## Matching a wanted Young's modulus among crystals of space group P31m that contain nitrogen

Goal: find which of 9 crystals of space group P31m that contain nitrogen has a Young's modulus of 235.72 GPa, within 7.00 GPa. Candidates are calculated one at a time with r2SCAN in VASP 6.6.1.

The table lists the formation energy of each candidate as obtained in earlier calculations.

```
candidate,formation energy (eV/atom)
AlIn5N6,-0.3695
Al6AsN5,-1.3343
In6AsN5,-0.0899
Al2InSi3C3N3,-0.7391
ScIn5N6,-0.4214
AlIn2Si3C3N3,-0.4709
Al6As5N,-0.6928
Ga6As5N,-0.3955
Ga6AsN5,-0.4847
```

In earlier results for crystals of space group P31m that contain nitrogen, the Young's modulus is mostly lower where the formation energy is higher. This is used to pick candidates. The first calculation, for Al2InSi3C3N3, gives 342.57 GPa. Too high. We move to a higher formation energy and take AlIn5N6 (-0.3695 eV/atom), which gives 172.97 GPa. The last two results, joined by a straight line, point to a formation energy near -0.5062 eV/atom. Among those left, Ga6AsN5 at -0.4847 eV/atom is closest, and it gives 232.98 GPa. The calculation for Ga6AsN5 gives 232.98 GPa, meeting the target. The search ends after three runs.